**Tuning the maximum zone-centre phonon frequency without LO shift of Al2Ru (Fddd) by pressure**

We searched for the pressure that brought the maximum zone-centre phonon frequency without LO shift of Al2Ru (Fddd) to 484.9 cm⁻¹, to within 1.0 cm⁻¹, using PBEsol calculations in VASP 6.6.1. Only a fixed set of settings was available for the simulations: 0, 2, 4 and 8 GPa.

At 0 GPa, the starting point, the result was 470.3 cm⁻¹. The first run had used the setting at one end of the range, and its value came out too low. That left only settings on one side, so the next run used 2 GPa, which gave 477.1 cm⁻¹.

A linear estimate from the last two runs put the target near 4.3 GPa, so the run was made at 4 GPa, the closest setting available. It gave 484.2 cm⁻¹. This result fell within the tolerance, so no further runs were needed. In all, the search took three runs.

The following table gathers the runs described so far, from first to last.

```
pressure (GPa),"max. phonon at Γ, no LO shift (cm⁻¹)"
0,470.3
2,477.1
4,484.2
```